The search covers 12 films that contain lithium, with the aim of finding a work function of 4.3 eV (tolerance 0.1 eV). Candidates were calculated one after another with PBE in VASP. Earlier calculations give the following values of the mean nearest-neighbour distance for the candidates.

| candidate | crystal structure | film | mean nearest-neighbour distance (Å) |
|---|---|---|---|
| LiGaAg2(110) | Heusler | 4.5 Å | 2.740 |
| LiNiO2(001) | I4_1/amd | 6.2 Å | 1.940 |
| LiNi2AgP2(100) | – | 8 Å, Ag at the surface | 2.312 |
| Li2IrReO6(11-20) | R-3 | 7.7 Å | 1.886 |
| Li3Ag2Pd(001) | – | 9 Å, Pd at the surface | 2.716 |
| Li5Mg6Al9(100) | – | 10 Å, Mg at the surface | 2.799 |
| Li5Sn2(0001) | R-3m | 19.8 Å | 2.828 |
| LiGa2Ru(110) | – | 11 Å, Ga at the surface | 2.578 |
| LiCu3(100) | I4/mmm | 7.3 Å | 2.500 |
| Li2Zn(11-20) | R3m | 10.0 Å | 2.632 |
| LiPd2Sn(110) | Heusler | 6.7 Å | 2.655 |
| LiPd3(111) | Cu3Au type | 6.7 Å | 2.719 |

The choice of candidates relied on earlier results for films that contain lithium, in which the work function is mostly smaller where the mean nearest-neighbour distance is larger. Starting with LiPd2Sn(110), the work function comes out as 4.1 eV. To raise the result, a candidate with a smaller mean nearest-neighbour distance was selected: LiGa2Ru(110), with 2.578 Å. It gives 4.2 eV. This crystal meets the criterion, and the search stops here.